Among 8 films that contain hafnium, which one reaches a work function of 3.93 eV within 0.05 eV? The work function is calculated for a single candidate at a time, using PBEsol in GPAW.

The following table summarises what earlier calculations tell us about the mean nearest-neighbour distance of each candidate.

| candidate | crystal structure | film | mean nearest-neighbour distance (Å) |
|---|---|---|---|
| MgZr2Hf2Zn(110) | – | 9 Å, Mg at the surface | 2.8455 |
| Hf2Si3Ge(100) | C2 | 8.8 Å | 2.6075 |
| Hf3Co2Ge3(001) | Cmcm | 13.2 Å | 2.4872 |
| HfTiCrN3(010) | Imm2 | 4.3 Å | 2.0831 |
| HfTa2C3(001) | Cmcm | 6.7 Å | 2.1738 |
| HfTa2Si4Ge2(001) | C222 | 13.4 Å | 2.6100 |
| HfOs(110) | CsCl type | 6.8 Å | 2.7438 |
| HfW(110) | CsCl type | 11.6 Å | 2.7672 |

Within films that contain hafnium, earlier results show the mean nearest-neighbour distances and work functions mostly rising together, with a larger mean nearest-neighbour distance usually meaning a larger work function. This is what guides our choice.

HfOs(110) goes first, with a work function of 4.64 eV. Too high, so we move to a smaller mean nearest-neighbour distance and try Hf3Co2Ge3(001) (2.4872 Å). Its result is 4.53 eV. That is too high, so next comes a crystal with a smaller mean nearest-neighbour distance: HfTa2C3(001), whose mean nearest-neighbour distance is 2.1738 Å. It gives 3.40 eV. After three runs, the search stops without finding the crystal. The rule behind the search places its mean nearest-neighbour distance between 2.1738 Å and 2.4872 Å, and no candidate left untried has a value there. The nearest we came was HfTa2C3(001), with 3.40 eV.